I want the volume per atom of Ta2Co (I4/mcm) to come to 15.63 Å³, within 0.02 Å³, and I search for the biaxial strain in the (001) plane that achieves this with EAM calculations in LAMMPS 22 Jul 2025. Keep in mind that the calculations cover just -2, -1, 0, +1 and +2 %. Values in between were not computed.

Starting at 0 %, I obtain 15.73 Å³.

The current result is too high. I use the fact that stretching a crystal usually gives it more volume to choose the side, and run -1 %. The result is 15.63 Å³.

The result lies within the tolerance, so I am done after two runs.